Target: a density of 4.76 g/cm³ ± 0.20 g/cm³ for AlGaBi2 (P-4m2). Runs with PBEsol in SIESTA vary the share of Bi replaced by As until the target is met. Runs are possible only at 0, 25, 50, 75 and 100 %.

Starting at 75 %, the calculation returns 5.17 g/cm³.

The value lies above the target, and a single point gives no direction. We therefore try 100 % and get 4.42 g/cm³.

No setting reaches 4.76 g/cm³ within the tolerance. 75 % and 100 % are neighbours, and their results bracket the target, but neither lies within the tolerance. The closest is 100 %, with 4.42 g/cm³. A straight line between the two results reaches 4.76 g/cm³ at about 89 %.